We search 9 crystals of space group P3m1 for an effective electron mass of 0.099 mₑ, within 0.006 mₑ. Candidates are calculated one by one with LDA in SIESTA. r2SCAN was used for the relaxation that preceded these calculations. Each candidate's minimum direct gap, taken from earlier calculations:

\begin{tabular}{lr}
\hline
candidate & minimum direct gap (eV) \\
\hline
Sc3In4BN8 & 0.6 \\
Zn4TeSe2S & 0.4 \\
Mg2Zn2SeS3 & 1.9 \\
AlIn5As2P4 & 0.4 \\
Al2In6AsP7 & 0.9 \\
Ga5InN6 & 0.8 \\
Ga6As5P & 0.5 \\
ScAlInN3 & 1.1 \\
Mg5Hg3SeS7 & 0.7 \\
\hline
\end{tabular}

Earlier results for crystals of space group P3m1 link the two properties: a larger minimum direct gap usually means a larger effective electron mass. We use this to choose.

The first candidate is Sc3In4BN8. Its effective electron mass comes out as 0.196 mₑ. That is too high. So we take a crystal with a smaller minimum direct gap: Zn4TeSe2S, at 0.4 eV. It gives 0.096 mₑ. So this crystal is the one. The search took two runs.